We determine the pressure at which GaBAsN (P-6m2) has a mean nearest-neighbour distance of 1.8800 Å. The tolerance is 0.0004 Å. Calculations use PET-MAD-S 1.6+D3(BJ) as implemented in UPET. Calculations are available only at 0, 0.5, 1, 1.5 and 2 GPa.

The initial setting is 0 GPa. It yields 1.8824 Å. The result to date is too high. The next step follows from the fact that pressure usually brings the atoms closer together. Setting 1 GPa gives 1.8775 Å. A linear estimate places the target near 0.49 GPa. The closest available setting is 0.5 GPa. The run gives 1.8798 Å. The target, 1.8800 Å, is thus met within the tolerance. In total the search took three runs.

All runs are listed below in the order in which they were made.

| pressure (GPa) | mean nearest-neighbour distance (Å) |
|---|---|
| 0 | 1.8824 |
| 1 | 1.8775 |
| 0.5 | 1.8798 |